At what share of O replaced by S does the lattice parameter c of BeO (P4_2/mnm) come to 2.658 Å, within 0.040 Å? Calculations with HSE06 in VASP answer this. The available settings are limited to 0, 25, 87.5 and 100 %.

At 100 %, the first calculation yields 3.447 Å. The value from the first run, made at one end of the range of settings, is too high. The remaining candidates all lie on one side of it. Taking 87.5 % next, we get 3.355 Å. Still short of the target, though closer. Going further, to 25 %, we obtain 2.869 Å. That moved toward the target without reaching it. The next run is further on, at 0 %, and gives 2.679 Å. The result falls within the tolerance, so the search is finished after four runs.